### Tuning the in-plane stress of HfSi2GeO8 (P3) by biaxial strain in the (0001) plane

This search looks for the biaxial strain in the (0001) plane that brings the in-plane stress of HfSi2GeO8 (P3) to −0.3 GPa. A deviation of up to 0.1 GPa is accepted. All runs use PET-OMAD-S in UPET 0.3.1. The set of possible settings was limited to -1.6, -0.8, +0.8 and +1.6 %.

The first run, at +1.6 %, gives 0.7 GPa. The result so far is too high. It is known that more stretching needs more tensile stress. The next run therefore uses +0.8 %. It gives 0.3 GPa. The last two runs suggest, on a straight line, a setting of about −0.40 %. The closest available choice is −0.8 %, which gives −0.3 GPa. This is close enough to the target value of −0.3 GPa. The search therefore ends.